Which of 10 crystals of space group P-43m has a transverse speed of sound of 2.6 km/s, to within 0.1 km/s, is determined by calculating one candidate after another with PET-OMat-S in UPET 0.3.1. The table below summarizes the mean atomic mass of each candidate, which does not need to be calculated.

\begin{tabular}{lr}
\hline
candidate & mean atomic mass (u) \\
\hline
ZnHg3Se4 & 122.9 \\
Ga4SbP3 & 61.7 \\
Al4AsP3 & 34.5 \\
Cu3AsSe4 & 72.7 \\
CrReO4 & 50.4 \\
ScAl3N4 & 22.7 \\
ZrTi3Co4Sb4 & 79.8 \\
Mg4Se3S & 45.8 \\
Zr3HfPt4Ge4 & 126.9 \\
Lu3YNi4Sb4 & 111.3 \\
\hline
\end{tabular}

Among crystals of space group P-43m, earlier results indicate that the transverse speed of sound is mostly lower where the mean atomic mass is higher. This trend was used in selecting candidates.

1. The first candidate is ZrTi3Co4Sb4, for which a transverse speed of sound of 3.1 km/s is obtained.
2. Since the value is too high, the search moves to a higher mean atomic mass. For Lu3YNi4Sb4, with 111.3 u, 2.7 km/s is obtained.

This is within the tolerance of the target, 2.6 km/s, and this crystal is therefore identified as the one sought. The search ended after two runs.